This report covers a search among 12 crystals that contain indium for a Young's modulus of 57 GPa within 4 GPa. Each candidate is calculated separately with PBE in VASP. Earlier calculations give the following values of mean nearest-neighbour distance for the candidates.

```
candidate      structure  mean nearest-neighbour distance (Å)
AlGaIn2AsP3           Cm                                 2.45
Al2InBi2As            Cm                                 2.63
Sc3InN4             R-3m                                 2.27
AlIn2AsP2           P3m1                                 2.52
In3AsPN               Cm                                 2.35
LiInTeO             Pmm2                                 2.32
AlIn2BO6             R32                                 1.67
Na2AlInSi4O12         C2                                 1.75
GaInCdSe4            I-4                                 2.52
Al2In3Sb3As2        Imm2                                 2.69
AlIn3P4            P-43m                                 2.47
InH2F             P4/mmm                                 1.97
```

The choice of candidates follows a trend seen earlier for crystals that contain indium. Where the mean nearest-neighbour distance is larger, the Young's modulus is mostly lower.

The first candidate is AlIn3P4. Its Young's modulus comes out as 88 GPa.

Since the result is above target, Al2InBi2As is chosen for its larger mean nearest-neighbour distance of 2.63 Å. It gives 57 GPa.

The search ends here with this crystal. Total: two runs.